## Share of Sc replaced by Ga needed for a chosen volume per atom in Sc2O3 (R-3)

We look for the share of Sc replaced by Ga at which Sc2O3 (R-3) has a volume per atom of 11.1 Å³, within 0.1 Å³. The runs use MACE-MPA-0 in MACE. We can only run the calculations at 0, 25, 50, 75 and 100 %.

A first calculation at 75 % returns 10.8 Å³. This is too low. One run does not show which way to go, so we try 50 %. It gives 11.1 Å³. This is within the tolerance, so the search ends.